The shear strain between [110] and [001] at which Mo (bcc) has a mean nearest-neighbour distance of 2.6801 Å (tolerance 0.0040 Å) is determined from a series of PBEsol calculations with the unnamed plane-wave code. Calculations are available only at 0, +1.5, +3 and +4.5 %.

An initial calculation at +3 % gives 2.6715 Å. The value falls short of the target. One run does not show which way to go, so the next is at +1.5 %, giving 2.6906 Å. No available setting reaches 2.6801 Å within the tolerance. The two results that enclose it come from the neighbouring settings +1.5 % and +3 %. +3 % is the closer one, with 2.6715 Å. Linear interpolation places the target at about +2.3 %.